Among 10 lead-doped crystals that contain selenium, which one has a substitution energy of 1.458 eV, to within 0.060 eV? Candidates are calculated one after the other with PBEsol in VASP. The table below lists the previously calculated distance to the site's neighbours for each of the candidates.

| candidate | crystal structure | defect | mean distance to neighbours (Å) |
|---|---|---|---|
| Ga3AgAs2Se2 | P-4m2 | Pb-doped, cell of 32 atoms | 2.76 |
| LaCuSeO | P4/nmm | Pb-doped, cell of 32 atoms | 2.42 |
| Cr2CdSe4 | spinel | Pb-doped, cell of 28 atoms | 2.85 |
| InAgSe2 | R-3m | Pb-doped, cell of 28 atoms | 2.98 |
| Cu2ZnSnSe4 | I-42m | Pb-doped, cell of 32 atoms | 2.86 |
| GeSb2Te3Se | – | Pb-doped, sheet, cell of 28 atoms | 3.14 |
| Bi2SbSe3 | P-3m1 | Pb-doped, cell of 24 atoms | 3.07 |
| GaInSeS | – | Pb-doped, sheet, cell of 36 atoms | 2.71 |
| GaInCu2Se4 | I-4 | Pb-doped, cell of 32 atoms | 2.87 |
| NaInSe2 | R-3m | Pb-doped, cell of 28 atoms | 2.90 |

In earlier results for lead-doped crystals that contain selenium, those with a larger distance to the site's neighbours have mostly shown a lower substitution energy. The search makes use of this relation when selecting candidates.

The search begins with Pb-doped InAgSe2. Its substitution energy is calculated to be 0.094 eV. Since the result falls short of the target, the next candidate should have a smaller distance to the site's neighbours. Pb-doped Cu2ZnSnSe4, at 2.86 Å, is selected and yields 1.059 eV. A linear estimate from the two most recent results puts the target near a distance to the site's neighbours of 2.81 Å. The nearest remaining candidate is Pb-doped Cr2CdSe4 (2.85 Å), which yields 0.760 eV. The outcome for Pb-doped Cr2CdSe4 runs against the rule of thumb, as it moves away from the target. The distance to the site's neighbours is therefore not a complete guide, and further candidates are considered. Being below the target, this result points to a crystal with a smaller distance to the site's neighbours. Pb-doped Ga3AgAs2Se2, whose distance to the site's neighbours is 2.76 Å, gives 1.358 eV. The straight line through the two latest results reaches the target at a distance to the site's neighbours near 2.74 Å. Pb-doped GaInSeS, whose distance to the site's neighbours of 2.71 Å is the closest among those left, gives 1.410 eV. This is the crystal that was sought, and the search concludes here.